Mean nearest-neighbour distance of ZrHf3O8 (P-4m2) and the biaxial strain in the (001) plane required for a given value

Which biaxial strain in the (001) plane gives ZrHf3O8 (P-4m2) a mean nearest-neighbour distance of 2.0322 Å, to a tolerance of 0.0020 Å? Runs with PBEsol in VASP 6.6.1 settle the question. The available runs are limited to the settings -3, -2, -1 and 0 %.

Starting at 0 %, one obtains 2.0623 Å.
It is known that stretching a crystal usually moves its atoms apart. With the current value too high, the appropriate next setting is therefore −1 %, giving 2.0523 Å.
The straight line through the two most recent results meets the target at about −3.0 %. The nearest possible setting is −3 %, and it gives 2.0320 Å.
This falls within the tolerance of the target, so the search ends.